The aim here is to find the pressure at which the lattice parameter c of AlIn7As6P2 (Pm) reaches 11.878 Å, to within 0.020 Å. This was done with calculations using PET-OMat-S in UPET. For this part of the report, the only settings that could be modelled were 0, 2, 4 and 6 GPa.

The first run, at 0 GPa, gives 12.140 Å. It is known that pressure usually shortens the lattice parameters. As the result up to this point was too high, this pointed towards 2 GPa, which gave 11.996 Å. A straight line through the last two runs reaches the target at about 3.6 GPa. The nearest available setting is 4 GPa, which gives 11.873 Å. As this falls within the tolerance, no further runs were needed.